Which of 11 crystals of space group P2/m has a band gap of 0.657 eV, within 0.100 eV? We calculate the band gap with PBE+D3 in CP2K 2026.2, one candidate at a time.

The table lists the volume per atom of every candidate, taken from earlier calculations.

| candidate | volume per atom (Å³) |
|---|---|
| NaGaH4O4 | 9.163 |
| Al5Ag | 16.167 |
| GeSn3S8 | 22.473 |
| GeSn3Se8 | 26.014 |
| Si3GeO8 | 8.386 |
| LiGaSeS | 17.788 |
| GeSn3Te8 | 30.368 |
| BaSrBi4O12 | 17.637 |
| LiGaH4O4 | 7.829 |
| Al5Hg | 17.377 |
| AlGaCu2O4 | 10.709 |

In crystals of space group P2/m, a larger volume per atom usually comes with a smaller band gap, according to earlier results. The search relies on this.

1. The candidate NaGaH4O4 goes first and gives 2.933 eV.
2. The result exceeds the target. We move to a larger volume per atom and pick GeSn3S8 (22.473 Å³), which gives 0.836 eV.
3. The last two results, joined by a straight line, call for a volume per atom near 23.609 Å³. Among the candidates left, GeSn3Se8 at 26.014 Å³ comes nearest and gives 0.155 eV.

The search ends without a match. The results so far and the search rule place the wanted crystal at a volume per atom between 22.473 Å³ and 26.014 Å³, but no untried candidate falls in that range. The closest result is that of GeSn3S8, at 0.836 eV.